Selecting from crystals of space group I4/mmm that contain iridium by elastic constant C13

Which of 9 crystals of space group I4/mmm that contain iridium has an elastic constant C13 of 175 GPa, within 1 GPa? The elastic constant C13 is calculated with PET-OMat-S in UPET, one candidate at a time. From earlier calculations, the formation energy of every candidate is already known.

| candidate | formation energy (eV/atom) |
|---|---|
| CaIr2As2 | -0.55 |
| Cu2Ir | 0.14 |
| Ir3Ru2Si10 | -0.42 |
| NiIr2Si6 | -0.46 |
| CoIr2Si6 | -0.47 |
| Ni2Cu2Ir | 0.14 |
| Cu3Ir | 0.14 |
| Ir2RuSi6 | -0.43 |
| Pt5Ir4 | 0.07 |

Earlier results for crystals of space group I4/mmm that contain iridium show that those with a higher formation energy mostly have a higher elastic constant C13, and this guides the choice.

The first calculation, for CoIr2Si6, gives 160 GPa. Since the value is too low, Ir3Ru2Si10 follows, with its higher formation energy of -0.42 eV/atom. The result is 153 GPa. The result for Ir3Ru2Si10 moved away from the target, against the rule of thumb, so formation energy is not all that counts. The search goes on. Since the value is too low, Cu2Ir follows, with its higher formation energy of 0.14 eV/atom. The result is 175 GPa. This crystal is the one that was looked for, so the search ends here.